The task: find, among 8 crystals of space group Fm-3m, a crystal whose maximum zone-centre phonon frequency without LO shift is 371.26 cm⁻¹ within 20.00 cm⁻¹. We run MACE-MPA-0 in MACE, one candidate at a time.

The table shows the mean nearest-neighbour distance of every candidate, taken from earlier calculations.

| candidate | mean nearest-neighbour distance (Å) |
|---|---|
| Ba2AlOsS6 | 2.593 |
| K2TaVO6 | 2.107 |
| BaSrRu2O6 | 2.178 |
| Ca2GaOsO6 | 2.113 |
| FeSn2H6 | 1.833 |
| CsLiTa2O6 | 2.197 |
| K2NaFeF6 | 2.207 |
| Li2TaNbO6 | 2.150 |

Earlier results for crystals of space group Fm-3m show that those with a larger mean nearest-neighbour distance mostly have a lower maximum zone-centre phonon frequency without LO shift. We use this to choose the next candidate.

We start with CsLiTa2O6: 838.00 cm⁻¹.

That is too high, so the next pick has a larger mean nearest-neighbour distance: Ba2AlOsS6, at 2.593 Å. It gives 359.74 cm⁻¹.

So this crystal is the one we were looking for.